Finding the strain along [001] under uniaxial stress that gives Mg2SiO4 (spinel) a desired lattice thermal conductivity at 300 K

To find out which strain along [001] under uniaxial stress gives Mg2SiO4 (spinel) a lattice thermal conductivity at 300 K of 27.0 W/(m K), within 0.4 W/(m K), we carry out a series of PBEsol calculations in VASP. Calculations are available only at the following settings: 0, +0.8, +1.6 and +2.4 %.

A first calculation at 0 % yields 31.2 W/(m K). Starting at the limit of the range, the first run gave too high a value. The remaining settings all lie on one side of it. Of these, +0.8 % comes next. Its run gives 30.0 W/(m K). Drawing a straight line through the two most recent results, the target lies at roughly +2.80 %. At the nearest setting, +2.4 %, the result is 26.3 W/(m K). With the target enclosed by the results at +0.8 % and +2.4 %, we choose +1.6 % between them and obtain 28.2 W/(m K). Neither +1.6 % nor +2.4 % gives a result within the tolerance, although the target of 27.0 W/(m K) lies between their results. Since they are neighbouring settings, there is nothing left to try. We report +2.4 % as the closest, with 26.3 W/(m K), and note that a straight line between the two results reaches the target near +2.11 %.

Each run mentioned above appears in the table that follows, listed in the sequence in which it was made.

```
strain (%)  lattice thermal conductivity at 300 K (W/(m K))
0                                                      31.2
0.8                                                    30.0
2.4                                                    26.3
1.6                                                    28.2
```